Problem: at which biaxial strain in the (0001) plane does the phonon-limited electron mobility at 300 K of ZnBeTeSe (P3m1) reach 871.65 cm²/(V s), within 4.00 cm²/(V s)? Calculations with PBEsol in Quantum ESPRESSO 7.5 answer this. Mobilities combine HSE06 bands (VASP) with GGA electron–phonon couplings (Quantum ESPRESSO). Results can be obtained for -1.5, -1, -0.5 and 0 %, and for no other settings.

Starting at 0 %, the result is 792.79 cm²/(V s). Result of the first run: too low, at an extreme setting. That leaves the settings on one side only. Next: -1 %, which gives 844.12 cm²/(V s). Next comes -1.5 %, the available setting nearest to -1.54 %, where a straight line through the last two runs reaches the target. It gives 872.53 cm²/(V s). The search therefore ends here, after three runs, with a result close enough to 871.65 cm²/(V s).